This section searches for the pressure at which Ca2N (R-3m) has a basal-plane product of resistivity and mean free path of 21.185 ×10⁻¹⁶ Ω m², within 0.090 ×10⁻¹⁶ Ω m². The runs use PBEsol in SIESTA 5.4.2. All structures were first relaxed with PBE, and these relaxed structures were used here. At present, the runs are limited to 0, 1.5, 3 and 4.5 GPa.

The search opens with a run at 0 GPa, which gives 22.481 ×10⁻¹⁶ Ω m².

A first run at the edge of the range gave a value that was too high. Because settings remain on one side only, 3 GPa is tried next. It gives 21.241 ×10⁻¹⁶ Ω m².

Since this lies within the tolerance of the target, no further runs are needed.